One candidate at a time, PBEsol+DMFT calculations in w2dynamics 1.1.5 on the bands of Quantum ESPRESSO 7.5 give the maximum instantaneous d-shell moment of 14 crystals that contain palladium, until one reaches 1.77 μB within 0.04 μB. The underlying structures come from a prior relaxation with r2SCAN. The DMFT results are for the paramagnetic state at 600 K.

Earlier calculations give the maximum lasting d-shell moment of each candidate, listed below.

| candidate | structure | max. lasting moment of a d shell (μB) |
|---|---|---|
| LiPd2Sn | Heusler | 0.004 |
| PdGe | Pnma | 0.018 |
| ScPdSi | P-62m | 0.020 |
| Nb3Pd | Cmmm | 0.121 |
| PdPtTe4 | P-3m1 | 0.044 |
| TiPdSn | half-Heusler | 0.000 |
| Ba6Pd5O15 | R32 | 1.664 |
| InAu2Pd | P4/mmm | 0.013 |
| Fe2PdPt5 | I4/mmm | 2.925 |
| Pd3Pt | Cu3Au type | 0.091 |
| TaPd2 | I4/mmm | 0.015 |
| AgPd | R-3m | 0.027 |
| Pd3Sn | Fm-3m | 0.012 |
| In7Au4Pd | P-43m | 0.010 |

Among crystals that contain palladium, a larger maximum lasting d-shell moment has mostly gone with a larger maximum instantaneous d-shell moment in earlier results. The search uses this as a guide.

1. InAu2Pd comes first and gives 0.64 μB.
2. Too low, so we move to a larger maximum lasting d-shell moment: Ba6Pd5O15, with 1.664 μB, gives 1.75 μB.

With the target of 1.77 μB met within tolerance, this crystal ends the search. In total, two runs were made.